Which of these 9 sheets that contain sulfur has an electron affinity of 4.945 eV, within 0.030 eV? We'll check them one by one, using PBE in VASP. The table below shows the band gap for each candidate. We have these from earlier calculations.

| candidate | band gap (eV) |
|---|---|
| Hf2TiSe2S4 | 0.38 |
| MnPtS4 | 0.69 |
| Zr2PtSe3S3 | 0.74 |
| SiPS3 | 1.52 |
| ZrHf2TeSe3S2 | 0.19 |
| ZrHf2Se3S3 | 0.74 |
| Hf4PtSe2S8 | 0.96 |
| Zr3TeS5 | 0.81 |
| Ga2In4Se3S3 | 1.51 |

Earlier results for sheets that contain sulfur show a pattern. Those with a larger band gap mostly have a smaller electron affinity. We use that to pick the next candidate.

1. Start with Zr3TeS5. It comes out at 5.094 eV.
2. Above target. Next is Hf4PtSe2S8, whose band gap is larger, at 0.96 eV. We get 4.930 eV.

This crystal fits. The search ends here.